I go through 15 crystals of 5 elements one by one, calculating the band gap with r2SCAN in GPAW, until one is within 0.100 eV of 3.226 eV. From earlier calculations I already have the mean nearest-neighbour distance of each candidate:

```json
[
  {"candidate": "KCaNbWO6 (F-43m)", "mean nearest-neighbour distance (Å)": 2.128},
  {"candidate": "ZnAu2GeSe2S2 (Fmm2)", "mean nearest-neighbour distance (Å)": 2.367},
  {"candidate": "Sr4MgCdSi4O14 (P-4)", "mean nearest-neighbour distance (Å)": 1.809},
  {"candidate": "NaCdCO3F (P-6m2)", "mean nearest-neighbour distance (Å)": 1.720},
  {"candidate": "ZrWSn2Se4S4 (C2/m)", "mean nearest-neighbour distance (Å)": 2.537},
  {"candidate": "Ta2Nb2TeC2S (Pmm2)", "mean nearest-neighbour distance (Å)": 2.391},
  {"candidate": "KBaGeO3F (P-6m2)", "mean nearest-neighbour distance (Å)": 2.103},
  {"candidate": "Al4NiCuRhRu (Pm)", "mean nearest-neighbour distance (Å)": 2.532},
  {"candidate": "CdCu2SiTe3Se (Cm)", "mean nearest-neighbour distance (Å)": 2.485},
  {"candidate": "ZrHfTiPb3O9 (P3m1)", "mean nearest-neighbour distance (Å)": 2.071},
  {"candidate": "Mg3ZnTeSe2S (Amm2)", "mean nearest-neighbour distance (Å)": 2.530},
  {"candidate": "AlGa2In2SbAs4 (Cm)", "mean nearest-neighbour distance (Å)": 2.509},
  {"candidate": "TaWMo2As2P2 (Pm)", "mean nearest-neighbour distance (Å)": 2.488},
  {"candidate": "CuAgHgSnTe4 (I-4)", "mean nearest-neighbour distance (Å)": 2.661},
  {"candidate": "BaSrCaMoO6 (F-43m)", "mean nearest-neighbour distance (Å)": 2.153}
]
```

Earlier results for crystals of 5 elements show that those with a larger mean nearest-neighbour distance mostly have a smaller band gap. I use this to choose the next candidate.

I start with AlGa2In2SbAs4: 0.648 eV.

Below target, so I go to ZrHfTiPb3O9, with a smaller mean nearest-neighbour distance of 2.071 Å, and get 3.162 eV.

This is the crystal I was looking for, and the search ends after two runs.